### Finding the pressure that gives Sc2GeTe2Se2 (R3m) the desired lattice parameter a

At which pressure does the lattice parameter a of Sc2GeTe2Se2 (R3m) come to 3.690 Å, within 0.005 Å? The question was answered with PBE+D3(BJ) calculations carried out in VASP. Runs are available at 0, 1, 2 and 3 GPa and at no other settings, which means the setting in question can only be one of these.

The first run, at 0 GPa, gives 3.750 Å. It is known that pressure usually shortens the lattice parameters. With the current value too high, this pointed the search toward 1 GPa, and the run there gave 3.717 Å. Drawing a straight line through the two most recent points puts the target at roughly 1.8 GPa, and the run at 2 GPa, the nearest available setting, yields 3.689 Å. Since the value is within the tolerance, the search ends at this run, having used three runs in total.